Calculations with PBEsol in VASP are used to determine the biaxial strain in the (001) plane at which the maximum zone-centre phonon frequency without LO shift of Mg2SO (P4/mmm) equals 489.54 cm⁻¹, within 1.00 cm⁻¹. Runs can be performed at -1, -0.5, 0, +0.5 and +1 %, and at no other setting.

The first run, at 0 %, gives 483.16 cm⁻¹.

The result falls short of the target. To establish the direction, a second run is made at +0.5 %. It gives 489.44 cm⁻¹.

This meets the target within the tolerance. In total, two runs were needed.